# A target density of states near the Fermi level among crystals that contain ruthenium

Calculations with r2SCAN in GPAW are run on one candidate at a time to find which of 13 crystals that contain ruthenium has a density of states near the Fermi level of 0.81 states/eV per atom, within 0.03 states/eV per atom. Earlier calculations give the following mean nearest-neighbour distance for each candidate.

```
candidate,structure,mean nearest-neighbour distance (Å)
Ru3W,Cu3Au type,2.7146
RuWCN,P6_3mc,2.0484
Al2CuRu,P4/mmm,2.5732
Al2RhRu,P4/mmm,2.5863
RuW,P4/nmm,2.7010
RuAs,Pnma,2.4502
Ru4BiP,P4mm,2.3893
TiNbAl2Ru4,P4/mmm,2.6423
RuB2,P6_3/mmc,1.9596
PtRu3,Pmm2,2.6660
ZrHfRu4Si4,P4/mmm,2.4898
PtRu,R-3m,2.7308
IrRu5WMo,Amm2,2.6805
```

Among crystals that contain ruthenium, a larger mean nearest-neighbour distance has mostly gone with a higher density of states near the Fermi level in earlier results. The choice follows this. The search starts with ZrHfRu4Si4, which gives 0.36 states/eV per atom. The result falls short, so a larger mean nearest-neighbour distance is tried: PtRu, at 2.7308 Å, gives 1.38 states/eV per atom. A straight line through the last two results puts the target at a mean nearest-neighbour distance of about 2.5961 Å. Of those left, Al2RhRu comes nearest (2.5863 Å) and gives 0.34 states/eV per atom. The straight line through the two latest results meets the target at a mean nearest-neighbour distance near 2.6516 Å. The next candidate, TiNbAl2Ru4 (2.6423 Å), returns 0.61 states/eV per atom. A linear estimate from the last two results places the target near a mean nearest-neighbour distance of 2.6838 Å. The closest remaining candidate is IrRu5WMo, at 2.6805 Å, which gives 0.81 states/eV per atom. This crystal is the one sought, and the search ends.